Among 11 crystals of space group P4/mmm, the one with a maximum zone-centre phonon frequency without LO shift of 232.7 cm⁻¹, within 20.0 cm⁻¹, is sought. The maximum zone-centre phonon frequency without LO shift is calculated for one candidate at a time with PBE in VASP. The candidates are listed below together with their volume per atom, taken from earlier calculations.

| candidate | volume per atom (Å³) |
|---|---|
| CaCuSe2 | 23.502 |
| RbKIBr | 45.266 |
| Zn2CuAg | 14.606 |
| CsNaAu2 | 30.870 |
| Ba2ScTaO6 | 14.430 |
| ZrCrN2 | 10.901 |
| BaPbO2 | 20.162 |
| Cs2PdCl4 | 39.232 |
| LiMg6InO8 | 10.056 |
| TaCrC2 | 10.345 |
| AlGa | 17.384 |

In earlier results for crystals of space group P4/mmm, the volume per atom and the maximum zone-centre phonon frequency without LO shift mostly change in opposite directions. This relation, limited to crystals of space group P4/mmm, served as a guide in the search.

A first calculation is performed for ZrCrN2 and yields a maximum zone-centre phonon frequency without LO shift of 541.0 cm⁻¹. This result is too high, so a crystal with a larger volume per atom is taken next: CsNaAu2, with a volume per atom of 30.870 Å³. It gives 143.8 cm⁻¹. The straight line through the latest two results reaches the target near a volume per atom of 26.401 Å³. CaCuSe2, whose volume per atom of 23.502 Å³ is the closest of the remaining candidates, is calculated next and gives 228.9 cm⁻¹. This is within the tolerance of the target, 232.7 cm⁻¹, and this crystal is therefore identified as the one sought. The search ended after three runs.